**Band gap across crystals of four elements: locating a match**

Which of 12 crystals of four elements has a band gap of 2.009 eV, within 0.100 eV? Candidates are calculated one by one with mBJ in VASP 6.6.1. The crystal structures were relaxed beforehand with PBEsol.

Known in advance, the mean atomic mass of each candidate is listed below:

| candidate | structure | mean atomic mass (u) |
|---|---|---|
| ScAlGa2N4 | P2/m | 33.43 |
| MgZn2Cd3O6 | Cm | 49.02 |
| Ca2ZrTiO6 | Amm2 | 31.52 |
| TlCuSn2P4 | I-4 | 78.66 |
| Mg4ZnSnO6 | P2/m | 31.44 |
| ScAl2InN4 | R-3m | 33.72 |
| Y2GaInO6 | P-3m1 | 45.83 |
| MgZnSn2Se4 | Pm | 80.37 |
| SiGeSn2C4 | P-4m2 | 48.27 |
| NaLiAs2Se4 | Cm | 61.96 |
| Sc2Ni2SnTe | R3m | 75.60 |
| HfSi2GeO8 | I-4m2 | 36.27 |

In earlier results on crystals of four elements, mean atomic masses and band gaps mostly move in opposite directions: a higher mean atomic mass, a smaller band gap. That guides the choice.

First up: NaLiAs2Se4. Result: 0.713 eV. Too low. A crystal with a lower mean atomic mass comes next: HfSi2GeO8, at 36.27 u. It gives 3.086 eV. The last two points suggest, on a straight line, a mean atomic mass of about 47.93 u. With 48.27 u, SiGeSn2C4 is the closest remaining choice, giving 1.951 eV. That matches 2.009 eV within the tolerance, so this is the crystal.